Matching a target band gap within crystals that contain indium

Among 10 crystals that contain indium, we look for a band gap of 1.47 eV, within 0.09 eV, by computing one candidate at a time with HSE06 in VASP. Before computing these values, we optimize the structures with r2SCAN. The following table gives the known mean atomic mass of each candidate.

| candidate | structure | mean atomic mass (u) |
|---|---|---|
| In3Ge2BiTe8 | Pm | 122.8 |
| AlGaInP3 | P6_3mc | 50.7 |
| InS | I4/mcm | 73.4 |
| Ga2In4Sb3As3 | C2 | 99.1 |
| AlGaInP3 | Imm2 | 50.7 |
| AlGaIn2As4 | Amm2 | 78.3 |
| AlInP2 | I-42d | 50.9 |
| GaInN2 | I-42d | 53.1 |
| InCuSi2O6 | R3 | 33.1 |
| InWO4 | Cmmm | 60.4 |

The choice of candidates follows a trend seen in earlier results for crystals that contain indium. In these, a higher mean atomic mass usually comes with a smaller band gap. The search begins with InS, which yields 0.70 eV. To bring the value up, we move to AlInP2, which has a lower mean atomic mass (50.9 u). Its result is 2.37 eV. From a straight line through the two most recent results, the target corresponds to a mean atomic mass of about 63.0 u. The closest remaining crystal is InWO4 (60.4 u), with a result of 0.00 eV. A straight line through the last two results puts the target at a mean atomic mass of about 54.5 u. Of the remaining candidates, GaInN2 comes closest (53.1 u) and gives 1.50 eV. This crystal fulfils the criterion, which concludes the search.